The aim here is to find the biaxial strain in the (010) plane at which Sb4Te3Se3 (Pmn2_1) attains a strain normal to the plane of 0.500 %, to within 0.100 %. The answer comes from calculations with PBE+D3(BJ), run in VASP 6.6.1. Within this study, a crystal can be computed at -1, -0.5, +0.5 and +1 % only.

The search begins at −1 %, where the result is 1.038 %. It is well established that a crystal that is stretched in a plane usually gets thinner across it. As the current result was too high, the setting +0.5 % was the sensible next choice, and it returned −0.483 %. A straight line through the last two runs reaches the target at about −0.47 %. The nearest available setting is −0.5 %, which gives 0.501 %. With this result inside the tolerance, the search is complete after three runs.

The table below lists every run described above, in the order in which the runs were carried out.

| strain (%) | normal strain (%) |
|---|---|
| −1 | 1.038 |
| 0.5 | −0.483 |
| −0.5 | 0.501 |